Target maximum zone-centre phonon frequency without LO shift within a set of crystals of space group R3m

We look for a crystal among 11 crystals of space group R3m with a maximum zone-centre phonon frequency without LO shift of 353.0 cm⁻¹, to within 20.0 cm⁻¹. Each run covers one candidate, with MACE-MPA-0 in MACE. For guidance, the table gives the mean atomic mass of every candidate, already known.

<table>
<tr><th>candidate</th><th>mean atomic mass (u)</th></tr>
<tr><td>AlIn4N5</td><td>55.6</td></tr>
<tr><td>Al2In5As5P2</td><td>76.0</td></tr>
<tr><td>CoNi3Cu4</td><td>61.1</td></tr>
<tr><td>MgMnSeS</td><td>47.6</td></tr>
<tr><td>In5As2P2N</td><td>80.0</td></tr>
<tr><td>ScTlTeSe</td><td>114.0</td></tr>
<tr><td>SnSb7</td><td>121.4</td></tr>
<tr><td>InAsO3</td><td>47.5</td></tr>
<tr><td>KNbS3</td><td>45.6</td></tr>
<tr><td>Zn4Te2SeS</td><td>78.5</td></tr>
<tr><td>NiCu2Pt</td><td>95.2</td></tr>
</table>

The choice is guided by earlier results for crystals of space group R3m: there, a higher mean atomic mass mostly means a lower maximum zone-centre phonon frequency without LO shift. MgMnSeS comes first and gives 251.4 cm⁻¹. Since the value is too low, we pick KNbS3, whose mean atomic mass is lower at 45.6 u. The result is 363.5 cm⁻¹. KNbS3 meets the target with 363.5 cm⁻¹, after two runs.